The aim was a uniaxial stress of -0.49 GPa for Si3GeO8 (C2), with a tolerance of 0.09 GPa, reached by varying the strain along [010] under uniaxial stress. All runs were done in LAMMPS at the rigid-ion Morse level. Runs were available for -2.4, -1.2, +1.2 and +2.4 %, and only for these.

The search began at +2.4 %, which gave 0.89 GPa.

-1.2 % was run next and gave -0.48 GPa. It lay on the side indicated by physics, since more stretching needs more tensile stress and the value so far had been too high.

This was within the tolerance, and the search ended after two runs.